Target for TaWMo2Se8 (Pmm2): in-plane stress of 2.226 GPa, tolerance 0.400 GPa. The setting varied is biaxial strain in the (010) plane. Calculations use GFN1-xTB in tblite. Only -2.4, -1.2, +1.2 and +2.4 % are open for calculation.

First run at +2.4 % gives 3.872 GPa.

As more stretching needs more tensile stress, a value that is too high calls for a step toward +1.2 %. That run gives 2.030 GPa.

This is within tolerance of the target, so the search ends.